Among 10 crystals that contain terbium, one with a volume per atom of 31.059 Å³ within 0.400 Å³ is sought. PBEsol calculations in VASP treat one candidate at a time. Candidates listed with their known mean atomic mass:

```
candidate     structure  mean atomic mass (u)
TbGaIn2         Heusler                 114.6
LiTbSi     half-Heusler                  64.7
LiTbSn     half-Heusler                  94.9
TbGaCd2         Heusler                 113.4
TbZn2Ge         Heusler                  90.6
TbH2           fluorite                  53.6
TbZn2Al         Heusler                  79.2
TbYGa4           P6/mmm                  87.8
TbLuTe2            R-3m                 147.3
TbBi          rock salt                 184.0
```

In earlier results for crystals that contain terbium, those whose mean atomic mass is higher mostly have a larger volume per atom. The selection follows this rule, restricted to crystals that contain terbium.

1. First candidate: LiTbSi, giving 19.317 Å³.
2. This is too low, so a crystal with a higher mean atomic mass is next: TbLuTe2, with 147.3 u. It gives 27.601 Å³.
3. Linear estimate: a mean atomic mass of about 181.8 u. The nearest remaining candidate, TbBi (184.0 u), gives 31.010 Å³.

This crystal is the one sought, and the search ends after three runs.